Using GLLB-SC in GPAW, I looked for the biaxial strain in the (001) plane at which the band gap of Cs2AgBiCl6 (Fm-3m) equals 3.146 eV to within 0.010 eV. I used crystal structures that had already been relaxed with HSE06. I could only run the calculations at -2.25, -1.5, -0.75 and 0 %, so the answer has to come from those settings.

My first run, at -0.75 %, gives 3.307 eV. That is too high, and one run does not tell me which way to go, so I tried -2.25 % next. It gives 3.139 eV. That result lies within the tolerance, so two runs were all it took.